Calculations with PBEsol in GPAW 26.7.0 seek the strain along [1-100] under uniaxial stress at which the transverse strain of Mn2SeS (P-6m2) equals -0.14 %, within 0.01 %. The possible settings are -2, -1, +1 and +2 %. Values between them were not calculated.

The first run is made at +1 %. The result is -0.06 %. The last result was too high. In general, a crystal that is stretched in one direction usually shrinks across it. This led to +2 % as the next setting, with a result of -0.14 %. The value is within the tolerance of the target, so the search stopped.